Finding the biaxial strain in the (0001) plane that gives Ga5As3P2 (R3m) a chosen density

At what biaxial strain in the (0001) plane does the density of Ga5As3P2 (R3m) reach 4.988 g/cm³, within 0.020 g/cm³? We answer this with calculations using PBEsol in VASP. Only the following settings are available for runs: -4.5, -3, -1.5 and 0 %.

We begin at 0 % and obtain 4.883 g/cm³. Here stretching a crystal usually lowers its density. With the value so far too low, that places the next run at -3 %, and the result there is 5.116 g/cm³.

From a straight line through the last two points we estimate -1.4 %. The closest setting available is -1.5 %, giving 4.998 g/cm³. We have reached the target of 4.988 g/cm³ within the tolerance, which ends the search.

The runs discussed so far are summarised below, in the sequence in which they were performed.

```
strain (%)  density (g/cm³)
0                     4.883
-3                    5.116
-1.5                  4.998
```